At which pressure does ZrO2 (fluorite) reach a lattice parameter a of 5.0506 Å, within 0.0030 Å? We answer this with PBE calculations in VASP 6.6.1. Only the settings 0, 2.5, 5, 7.5 and 10 GPa are available for runs.

Starting at 0 GPa, the calculation yields 5.1182 Å. Next comes 2.5 GPa, chosen because pressure usually shortens the lattice parameters and the value so far is too high. This run gives 5.1006 Å. The linear estimate from the last two runs is about 9.6 GPa. At 10 GPa, the nearest setting available, the result is 5.0521 Å. The target of 5.0506 Å is thus met within the tolerance after three runs.